## Finding the biaxial strain in the (001) plane that gives TiH (P4_2/mmc) the wanted maximum zone-centre phonon frequency without LO shift

Problem: at which biaxial strain in the (001) plane does the maximum zone-centre phonon frequency without LO shift of TiH (P4_2/mmc) reach 1444.6 cm⁻¹, to within 3.0 cm⁻¹? We answer this with PBE calculations in VASP 6.6.1. Keep in mind that calculations are available only at -1.5, 0, +1.5 and +3 %, so the answer has to be one of these settings.

At 0 %, the first calculation yields 1419.0 cm⁻¹. The value is below the target. With only one point we cannot yet tell the direction, so we try -1.5 %, which gives 1445.1 cm⁻¹. The result lies within the tolerance, and we are done.